### Finding a crystal with a chosen formation energy among crystals that contain titanium

Which of 10 crystals that contain titanium has a formation energy of -2.63 eV/atom, within 0.10 eV/atom? To find out, we calculate the formation energy of one candidate after another with MACE-MPA-0 in MACE 0.3.16.

Earlier calculations provide the mean nearest-neighbour distance for every candidate, as summarised below.

| candidate | structure | mean nearest-neighbour distance (Å) |
|---|---|---|
| Ti4Cu3Ir | P4/mmm | 2.6683 |
| BaTiPbO4 | I4mm | 2.1667 |
| ZrHf2TiN4 | P2/m | 2.2319 |
| La3TiO6 | Pm | 2.2159 |
| Ti2Nb2MoC5 | R-3m | 2.1951 |
| TiNbP2 | Imm2 | 2.4916 |
| HfTiO4 | I4_1md | 1.9829 |
| CaMgTi2O6 | I-42m | 2.0303 |
| Zr2HfTiS8 | I-42m | 2.4653 |
| TiAlRh2 | P4/mmm | 2.6421 |

Among crystals that contain titanium, a larger mean nearest-neighbour distance has mostly gone together with a higher formation energy in earlier results. The search uses this as a guide. For Zr2HfTiS8, the first crystal calculated, the result is -1.23 eV/atom. That is above the target, so we choose Ti2Nb2MoC5, whose mean nearest-neighbour distance of 2.1951 Å is smaller. It gives -0.54 eV/atom. The result for Ti2Nb2MoC5 moved away from the target, against the rule of thumb. The mean nearest-neighbour distance is evidently not all that counts, and the search continues. Since the value is too high, the next candidate is HfTiO4, with a smaller mean nearest-neighbour distance of 1.9829 Å. Its result is -3.42 eV/atom. A straight line through the last two results places the target at a mean nearest-neighbour distance of about 2.0411 Å. The closest remaining candidate is CaMgTi2O6 (2.0303 Å), which gives -3.07 eV/atom. From a linear estimate through the last two results, the target lies near a mean nearest-neighbour distance of 2.0899 Å. The closest remaining candidate is BaTiPbO4, at 2.1667 Å, which gives -2.59 eV/atom. Since this is within the tolerance of the target, no further crystals need to be examined.